### Finding the thickness of a film with (010) faces that gives InS (Pnnm) the wanted surface energy

The question was at which thickness of a film with (010) faces the surface energy of InS (Pnnm) reached 0.765 J/m², within 0.001 J/m². I answered it with calculations using PBE in Quantum ESPRESSO 7.5. The calculations could only be run at 5.3, 10.7, 16 and 21.4 Å.

The starting point was 10.7 Å, and the run there gave 0.715 J/m².
The value was below the target, but a single run gave no direction, so I tried 21.4 Å as well. That gave 0.766 J/m².
Since that was close enough to 0.765 J/m², no further runs were needed.